The target is an ionisation energy of 6.791 eV, with a tolerance of 0.070 eV, and the candidates are 9 films with (110) faces. Their ionisation energy is calculated one by one with PBE+D3(BJ) in GPAW. Before these calculations, the structures were relaxed with a different method, PBE.

The following table collects the band gap of every candidate, taken from earlier calculations.

| candidate | crystal structure | film | band gap (eV) |
|---|---|---|---|
| SiO2(110) | C222_1 | 13.2 Å | 1.6 |
| BaS(110) | rock salt | 6.8 Å | 1.1 |
| HgSe(110) | zinc blende | 8.9 Å | 0.6 |
| AlSb(110) | zinc blende | 13.2 Å | 0.7 |
| CdS(110) | zinc blende | 12.6 Å | 1.5 |
| SiS2(110) | I-42d | 12.0 Å | 2.5 |
| ZnTe(110) | zinc blende | 6.6 Å | 1.7 |
| GaN(110) | zinc blende | 9.6 Å | 1.5 |
| In2SbP(110) | – | 9 Å, P at the surface | 0.5 |

Among films with (110) faces, earlier results show that those with a larger band gap mostly also have a higher ionisation energy. This trend guided the choice of candidates.

Starting with In2SbP(110), the calculated ionisation energy is 4.780 eV.

As this is below the target, the next candidate is ZnTe(110), whose band gap of 1.7 eV is larger. Its calculation yields 5.266 eV.

This is too low, so a crystal with a larger band gap is tried next: SiS2(110), whose band gap is 2.5 eV. It gives 6.772 eV.

This crystal therefore meets the target of 6.791 eV, and no further candidates need to be examined.